The question is at which biaxial strain in the (001) plane the mean nearest-neighbour distance of GaP (zinc blende) comes to 2.397 Å, within 0.001 Å. It is settled by MACE-MPA-0 calculations run in MACE. Calculations are available at 0, +0.8, +1.6 and +2.4 % and at no other settings.

Run one is at +2.4 % and gives 2.404 Å.
Next run: +1.6 %, chosen because the value is too high and stretching a crystal usually moves its atoms apart. It gives 2.397 Å.
Target reached within the tolerance after two runs, so no further runs are needed.